Calculations with PBE in VASP were used to locate the biaxial strain in the (0001) plane at which the minimum direct gap of LaCuO2 (R-3m) came to 2.461 eV, within 0.009 eV. Only the settings -1.5, -0.75, 0, +0.75 and +1.5 % were available for the calculations.

The search began at 0 %, which gave 2.554 eV. The value so far was too high, so a second calculation was performed at -1.5 % to determine the direction. This gave 2.644 eV. A linear estimate based on the last two runs gave about +1.55 %, and the next calculation was made at the nearest setting, +1.5 %. It gave 2.458 eV. This met the target of 2.461 eV within the tolerance, completing the search after three runs.

Each run reported above appears in the table below, listed in the order in which it was made.

```
strain (%)  minimum direct gap (eV)
0                             2.554
-1.5                          2.644
1.5                           2.458
```